For HfTi3Si4 (Pm), which shear strain between [100] and [010] gives a mean nearest-neighbour distance of 2.4947 Å, within 0.0008 Å? Each run is an r2SCAN calculation in VASP 6.6.1. Only the following settings are available: 0, +0.75, +1.5 and +2.25 %.

A first calculation at +2.25 % yields 2.4851 Å. The first run used a setting at one end of the range. Its result was too low. Only settings on one side remain. The next run uses +1.5 % and gives 2.4892 Å. From the last two runs, a straight line puts the target at about +0.49 %. At +0.75 % the value is 2.4933 Å. The value moved toward the target but did not reach it. A run further on, at 0 %, gives 2.4972 Å. No setting reaches 2.4947 Å within the tolerance. The two neighbouring settings 0 % and +0.75 % give results on either side of it. Of these, +0.75 % is closer, with 2.4933 Å. Drawing a straight line between the results gives roughly +0.48 %.